### Screening sheets that contain lead for a chosen electron affinity

Which of 11 sheets that contain lead has an electron affinity of 4.45 eV, within 0.07 eV? The search answers this by calculating one candidate at a time with rev-vdW-DF2 in Quantum ESPRESSO 7.5. Previous calculations provide the mean nearest-neighbour distance of all candidates. The table below lists them.

| candidate | form | mean nearest-neighbour distance (Å) |
|---|---|---|
| HgPbTe2 | single layer | 2.91 |
| GePbPBr | single layer | 2.64 |
| PbBi2Te4 | 2 layers | 3.15 |
| PbSe | 4 layers | 2.83 |
| PbBr2 | parallel, Br over Pb | 3.06 |
| AgPb4ClO4 | 2 layers | 2.30 |
| SnPbI6 | 2 layers | 2.95 |
| PbCl2 | parallel, Cl over Pb | 2.93 |
| PbPTe3 | single layer | 2.61 |
| Pb2TeSe | single layer | 2.95 |
| BaSn2PbF8 | 2 layers | 2.28 |

Among sheets that contain lead, a larger mean nearest-neighbour distance mostly goes with a larger electron affinity. The search uses this to pick candidates.

The search starts with PbSe. The result is 3.73 eV. This result is too low. A crystal with a larger mean nearest-neighbour distance is therefore next. This is PbBr2, with a mean nearest-neighbour distance of 3.06 Å. It gives 4.46 eV. This is within the tolerance. This crystal is the one sought.